Among 15 crystals of space group R3m that contain oxygen, a minimum direct gap of 2.53 eV (tolerance 0.10 eV) is sought. Each candidate is calculated in turn with PBE using CP2K. The formation energy of each candidate is known from previous calculations:

```
candidate,formation energy (eV/atom)
Al2O3,-2.91
ZnAl2O4,-2.47
CsLiTa2O6,-2.54
ScZnInO4,-2.17
Ca2TiSnO6,-2.52
YZnGaO4,-2.33
Mg3Zn4O7,-1.85
Sc2ZnO4,-2.86
BaSnO2,-1.77
MgZn3O4,-1.67
MgScGaO4,-2.64
ZrAlIn2BO6,-2.15
CaMg2HgO4,-2.02
HfSi2GeO8,-2.51
Y2ZnO4,-2.84
```

Trend from earlier results, limited to crystals of space group R3m that contain oxygen: higher formation energy, mostly smaller minimum direct gap. Candidates are picked accordingly.

Starting with MgScGaO4 gives a minimum direct gap of 3.11 eV.

The value is above the target, so ZnAl2O4 comes next. Its formation energy, -2.47 eV/atom, is higher, and its result is 2.59 eV.

It matches the target of 2.53 eV. Search complete after two runs.